Which of the crystals that contain nickel has the density we are after?

The task is to find which of 10 crystals that contain nickel has a density of 4.991 g/cm³, within 0.400 g/cm³. We shall calculate the density with PBE in SIESTA 5.4.2, taking one candidate after another.

Before we start, here is the mean atomic mass of each candidate, which is known in advance.

| candidate | mean atomic mass (u) |
|---|---|
| CoNiIrSi6 (I4mm) | 53.2 |
| TiNi (P4/nmm) | 53.3 |
| NiIr4Si10 (I4/m) | 73.9 |
| Ni2PBr (P3m1) | 57.1 |
| NiPdPtRu (Pmmm) | 115.3 |
| NiW (R-3m) | 121.3 |
| CoNiSi4 (R-3m) | 38.3 |
| NaVNiO4 (Cmcm) | 28.1 |
| Fe2CoNi (P4/mmm) | 57.3 |
| TiCoNiIr (Pmmm) | 89.4 |

In earlier results for crystals that contain nickel, the mean atomic mass and the density mostly rise together, with a higher mean atomic mass going with a higher density. This tells us which candidate to pick.

The search starts with NiIr4Si10, for which we obtain 8.029 g/cm³.

That is too high, so we pick a crystal with a lower mean atomic mass: CoNiIrSi6, whose mean atomic mass is 53.2 u. It gives 6.272 g/cm³.

The last two results define a straight line that reaches the target at a mean atomic mass of about 38.1 u. CoNiSi4, with 38.3 u, is the closest of the remaining crystals, and it gives 4.838 g/cm³.

That falls within the tolerance, so the search among the crystals is complete.